Which of 11 crystals that contain titanium has a formation energy of -0.74 eV/atom, within 0.09 eV/atom, is determined by calculating the formation energy of one candidate at a time with PBEsol in VASP 6.6.1. For each candidate, the volume per atom from earlier calculations is given in the following table.

```
candidate      structure  volume per atom (Å³)
Ti5Al2C3            R-3m                12.910
Ti2TaPd3Si2Ge         Pm                14.824
TiMoN2              R-3m                 9.559
HfTi7N8             P2/m                 9.586
Ti2BrN             P-6m2                13.172
BaTi2PbO6           Amm2                12.566
Ti3TaC2         P6_3/mmc                12.647
K8TiPbO8              P1                19.694
Zr2HfTiO8            P-1                12.015
TiMoSiC              R3m                12.769
Ti2GeSnS6         P4/mmm                20.254
```

Earlier results for crystals that contain titanium show that those with a larger volume per atom mostly have a higher formation energy. This guides the choice of candidates.

1. For the first candidate, Ti2BrN, the formation energy comes out as -1.02 eV/atom.
2. With the value too low, the next choice is Ti2TaPd3Si2Ge, whose volume per atom of 14.824 Å³ is larger. The calculation gives -0.76 eV/atom.

The result agrees with the target of -0.74 eV/atom within the tolerance, and this crystal is therefore the one that was sought.